**Thickness of a film with (11-20) faces needed for a given ionisation energy in AlGa3As2P2 (R3m)**

We search for the thickness of a film with (11-20) faces that brings the ionisation energy of AlGa3As2P2 (R3m) to 5.307 eV. The tolerance is 0.020 eV. All runs use LDA in CP2K. Structure relaxation was done separately, with PBEsol. The runs are limited to 3.9, 5.9, 7.9 and 9.8 Å.

A run at 3.9 Å comes first. It gives 5.610 eV. The first run at an extreme setting gave a value that was too high. This leaves settings on one side only. We therefore try 7.9 Å. The result is 5.342 eV. Not far enough yet. Continuing in the same direction to 9.8 Å gives 5.294 eV. This falls within the tolerance of the target value, 5.307 eV. The search ends after three runs.